### Setting the lattice parameter c of Sc2TaNbO8 (Pnc2) with the pressure: a worked example

The target is a lattice parameter c of 11.8935 Å for Sc2TaNbO8 (Pnc2). A deviation of up to 0.0100 Å is acceptable. We change the pressure and calculate with PBEsol in VASP. Keep in mind that only a few settings are available. They are 0, 4, 8, 12 and 16 GPa.

Let us start with 8 GPa. The result is 12.0085 Å. The current value is too high. Here the physics helps, since pressure usually shortens the lattice parameters. The next setting is therefore 16 GPa. It gives 11.8985 Å. This is within the tolerance. So the search stops here.